Among 11 crystals that contain iodine, we look for one with a bulk modulus of 11.0 GPa ± 1.0 GPa. Candidates are calculated one by one with PBE in GPAW. Known formation energies from earlier calculations, one per candidate:

```
candidate          structure  formation energy (eV/atom)
LiGaAsI                  R3m                       -0.68
K4I3Cl                 Pm-3m                       -1.68
CsK3I2Br2             I4/mmm                       -1.70
Sc2PI3                P4/mmm                       -0.94
Na3SI                  Pm-3m                       -1.17
Li2CuTeS3I                Cm                       -0.59
K2MgI4                I4/mmm                       -1.38
TlPbI3      cubic perovskite                       -0.65
CaCdAsI                 Pmm2                       -0.77
Ag3SI                     R3                       -0.13
Ba6SiGeI4               Fdd2                       -1.25
```

In earlier results on crystals that contain iodine, the bulk modulus was mostly higher for those with a higher formation energy. This trend guides the choice.

The first calculation, for TlPbI3, gives a bulk modulus of 15.4 GPa. The value is too high. Moving to a lower formation energy, we take CaCdAsI, whose formation energy is -0.77 eV/atom, and obtain 18.2 GPa. Contrary to what its formation energy suggests, the value for CaCdAsI moved away from the target. Factors other than the formation energy matter, and the search goes on. Since the value exceeds the target, we pick Na3SI, with a lower formation energy of -1.17 eV/atom. Its result is 19.4 GPa. Na3SI goes against the rule of thumb, since its result lies further from the target. The formation energy alone does not decide the outcome. Since the value exceeds the target, we pick K2MgI4, with a lower formation energy of -1.38 eV/atom. Its result is 12.8 GPa. The result lies above the target. A crystal with a lower formation energy comes next, K4I3Cl (-1.68 eV/atom), and gives 11.8 GPa. That matches the target of 11.0 GPa, and the search among the crystals stops here.